The thickness of a film with (11-20) faces required for the density of states near the Fermi level of Ru (hcp) to reach 1.44 states/eV per atom, within a tolerance of 0.01 states/eV per atom, is located by a series of PBE runs in Quantum ESPRESSO 7.5. The search was confined to the discrete settings 5.4, 6.8, 8.2 and 9.5 Å.

A value of 1.60 states/eV per atom results from the initial calculation at 5.4 Å.

The value from the first run at an extreme setting was found to be too high, which left settings on one side only. 8.2 Å was taken next and gave 1.51 states/eV per atom.

The last step went in the right direction but not far enough, so 9.5 Å is tried next, giving 1.44 states/eV per atom.

The result falls within the tolerance, and the search was terminated at this point.